Screening crystals that contain lanthanum for a target value of longitudinal speed of sound

We seek, among 10 crystals that contain lanthanum, a crystal with a longitudinal speed of sound of 5.03 km/s to within 0.10 km/s. Each candidate is calculated in turn with MACE-MPA-0, using MACE 0.3.16. Previous calculations have already established the volume per atom of the candidates, and these values are listed here.

| candidate | structure | volume per atom (Å³) |
|---|---|---|
| La3Al2FeO9 | P4/mmm | 11.5 |
| LaNi2Pd3 | Cmmm | 17.3 |
| NaLaRu2O6 | Imm2 | 12.0 |
| La2ZnGaNi8 | P-6m2 | 15.0 |
| La2AlNiO6 | P4/mmm | 11.4 |
| La2GaInNi8 | P-6m2 | 15.6 |
| La2B4BrClO8 | P1 | 14.3 |
| LaTlTe2 | R-3m | 38.9 |
| LaAl2BiO6 | R3 | 11.4 |
| LaV2AgO6 | P4/mmm | 11.9 |

Earlier results for crystals that contain lanthanum show that those with a larger volume per atom mostly have a lower longitudinal speed of sound. This guides the choice among the candidates.

The search starts with La2AlNiO6, and the result is 6.89 km/s.

To bring the result down, a crystal with a larger volume per atom is chosen, namely LaNi2Pd3 at 17.3 Å³, and it yields 4.46 km/s.

A straight line through the last two results puts the target at a volume per atom of about 15.9 Å³. Of the candidates left, La2GaInNi8 comes nearest, with 15.6 Å³, and it gives 4.72 km/s.

The last two results, read as a straight line, place the target at a volume per atom of about 13.6 Å³. This points to La2B4BrClO8, the nearest of the remaining candidates at 14.3 Å³, which gives 5.01 km/s.

With this value inside the tolerance, the crystal in question has been found.